We looked among 16 crystals of three elements for one whose transverse speed of sound came to 1.560 km/s, within 0.100 km/s, calculating one candidate after another with SevenNet-0+D3(BJ) in SevenNet. The known mean atomic mass of the candidates is shown in the following table.

| candidate | mean atomic mass (u) |
|---|---|
| In5Sb4As (Imm2) | 114 |
| HfTiSe4 (P2_1) | 90 |
| ZnCd2O3 (Cmc2_1) | 56 |
| MgCdSe2 (R3m) | 74 |
| ZrPdGe (half-Heusler) | 90 |
| TiNiGe (half-Heusler) | 60 |
| TaNbN2 (Imm2) | 75 |
| ScAlO3 (C2/m) | 24 |
| MgTiO3 (R3c) | 24 |
| ZnIn2Se4 (Aem2) | 87 |
| LiLuF4 (P2/c) | 43 |
| Lu2InN3 (Immm) | 84 |
| ZnCdTe2 (Cm) | 108 |
| MgNb2O6 (P2_1/c) | 34 |
| TiSiO4 (P2) | 23 |
| Lu4Ti3O12 (R-3) | 54 |

The choice of candidates drew on a pattern seen earlier in crystals of three elements: where the mean atomic mass was higher, the transverse speed of sound was mostly lower. First came MgTiO3, and its transverse speed of sound turned out to be 4.283 km/s. The value was too high, pointing to a higher mean atomic mass. The next candidate, In5Sb4As with 114 u, gave 1.447 km/s. A linear estimate from the last two results pointed to a mean atomic mass of roughly 110 u. The closest candidate left was ZnCdTe2 (108 u), which gave 1.390 km/s. The result for ZnCdTe2 moved away from the target, against the rule of thumb, so the mean atomic mass was not all that counted. The search went on. With the result too low, the next pick was ZrPdGe, whose mean atomic mass was lower at 90 u. It gave 1.511 km/s. The match was close enough to 1.560 km/s, and the search among the crystals ended with this one.